# Choosing from crystals that contain potassium by mean nearest-neighbour distance

To find which of 14 crystals that contain potassium comes within 0.0500 Å of a mean nearest-neighbour distance of 2.4434 Å, I ran PET-MAD-S 1.6 in UPET 0.3.1 for one candidate at a time. The candidates and their known mean atomic masses are as follows.

| candidate | mean atomic mass (u) |
|---|---|
| KBH4 (F-43m) | 9.0 |
| KLaTi2O6 (Pmm2) | 37.0 |
| K2PdH4 (I4/mmm) | 26.9 |
| RbKAl2F8 (Cmmm) | 27.5 |
| KYPt2P2 (Pmm2) | 96.7 |
| KNbS2 (P6_3/mmc) | 49.0 |
| KPtS6I (P312) | 61.5 |
| K2GeSnCl6 (P4/mmm) | 48.2 |
| KAl2TlCl8 (Cmmm) | 48.4 |
| RbKCu6S4 (Cm) | 52.8 |
| KTaSe3 (cubic perovskite) | 91.4 |
| KLi3H8N4 (I-4) | 7.8 |
| K6NbAsSe8 (R3) | 64.6 |
| KAlO2 (P4_12_12) | 24.5 |

The choice of candidates rests on earlier results for crystals that contain potassium: those with a higher mean atomic mass mostly have a larger mean nearest-neighbour distance.

The search begins with KBH4, whose mean nearest-neighbour distance is 1.4812 Å. Too low. I moved to a higher mean atomic mass with K6NbAsSe8 (64.6 u), which gives 2.7168 Å. The last two results give a linear estimate of about 52.3 u for the mean atomic mass. Among the remaining candidates, RbKCu6S4 is nearest at 52.8 u. It gives 2.4351 Å. So this crystal is the one that was wanted, and no further candidates need to be checked.